My question here is simple: what share of Cd replaced by Zn brings the density of Cd5SeS4 (Imm2) to 4.91 g/cm³, give or take 0.02 g/cm³? To find out, I ran PET-MAD-S 1.6 calculations in UPET. I could only run the calculations at 0, 20, 60, 80 and 100 %, so the answer has to come from those settings.

At 80 %, the result is 4.54 g/cm³.

The value is below the target. With only one point I cannot yet tell the direction, so my second run is at 100 %, giving 4.39 g/cm³.

A straight line through the last two runs reaches the target at about 31 %. The nearest setting available is 20 %, and it gives 4.85 g/cm³.

The direction was right, the distance too short. At 0 %, further on, I get 4.91 g/cm³.

That result lies within the tolerance, so four runs were all it took.